A target effective electron mass among crystals of space group Cmm2

This section searches 10 crystals of space group Cmm2 for one with an effective electron mass of 0.64 mₑ, to within 0.05 mₑ. Candidates are calculated one at a time with PBEsol in the unnamed code.

The following table collects the minimum direct gap of every candidate, taken from earlier calculations.

| candidate | minimum direct gap (eV) |
|---|---|
| Ti2SiSnO8 | 1.64 |
| Ba3HfTi2O9 | 2.48 |
| Hf2SiGeO8 | 2.74 |
| Zr2SiSnO8 | 2.80 |
| BeCd3Se2S2 | 1.29 |
| Mg2BiSb3O12 | 0.52 |
| Hf2SiSnO8 | 2.89 |
| ZnCd3Se2S2 | 0.82 |
| Ba3Ti2SnO9 | 2.53 |
| Mg3Zn2Hg3Se8 | 0.58 |

The choice was guided by a trend seen in earlier results for crystals of space group Cmm2, namely that a larger minimum direct gap mostly comes with a larger effective electron mass.

The first calculation is made for BeCd3Se2S2 and gives 0.14 mₑ. With the result too low, Ba3HfTi2O9 is chosen next for its larger minimum direct gap of 2.48 eV. It gives 0.64 mₑ. Since this lies within the tolerance, the crystal in question is the one sought, and the search stops after two runs.